This search goes through 16 crystals of space group Pmmm to find one with a Young's modulus of 303 GPa, within 10 GPa. Candidates are calculated one by one with PET-OMat-S, using UPET. Each candidate's volume per atom is known from earlier calculations. The values are:

| candidate | volume per atom (Å³) |
|---|---|
| Fe2CoPt | 12.7 |
| Fe2Ni3Ru3 | 12.2 |
| Cu3Pt3Si2 | 13.5 |
| CsGeI2Cl | 39.3 |
| FeNi2Pt3 | 13.6 |
| Sc2ZrAs2Se2 | 22.8 |
| CoNiW2 | 13.3 |
| Ti2TaNbB8 | 8.9 |
| YScAlN3 | 11.8 |
| Al4NiCu2Ru | 13.0 |
| NiIr | 12.9 |
| Sc4AlInOs2 | 18.9 |
| La2Sn5Pb | 28.4 |
| Fe3CoNi8 | 11.0 |
| Sc4AlInIr2 | 19.0 |
| WSi2GeO8 | 9.7 |

The choice is guided by earlier results for crystals of space group Pmmm. In these, the crystals with a larger volume per atom mostly have a lower Young's modulus.

Candidate 1 is Sc4AlInIr2, with a calculated Young's modulus of 110 GPa. Too low. Following the rule of thumb, we pick Ti2TaNbB8, with a smaller volume per atom of 8.9 Å³. The result is 530 GPa. Linear estimate: a volume per atom of about 14.4 Å³. Nearest candidate left: FeNi2Pt3, with 13.6 Å³. Result: 216 GPa. Linear estimate from the last two results: volume per atom about 12.3 Å³. The nearest remaining candidate, Fe2Ni3Ru3 at 12.2 Å³, gives 258 GPa. The value is short of the target, so a crystal with a smaller volume per atom comes next. For WSi2GeO8, with 9.7 Å³, the result is 298 GPa. This crystal meets the target of 303 GPa within the tolerance. The search ends here, after five runs.